I look among 11 crystals of space group Pmmm that contain silicon for one with a density of states near the Fermi level of 0.52 states/eV per atom within 0.01 states/eV per atom, calculating each candidate in turn with PBE in Elk.

The table gives the known mean atomic mass of each candidate.

```
candidate	mean atomic mass (u)
Hf2NbVSi4	76.6
Ti2NbVSi4	44.0
Ta2NbVSi4	77.3
VCoSi2	41.5
Ti3NbSi4	43.6
NbVSi2	50.0
Ta3NbSi4	93.5
Zr3NbSi4	59.9
HfVSi2	71.4
ZrVSi2	49.6
Zr2NbVSi4	54.8
```

My choice was guided by earlier results for crystals of space group Pmmm that contain silicon. In these, a higher mean atomic mass mostly comes with a lower density of states near the Fermi level. Ta3NbSi4 comes first, and its density of states near the Fermi level is 0.44 states/eV per atom. Since the value is below the target, I choose Ta2NbVSi4, whose mean atomic mass is lower at 77.3 u. Its result is 0.52 states/eV per atom. Ta2NbVSi4 meets the target with 0.52 states/eV per atom, after two runs.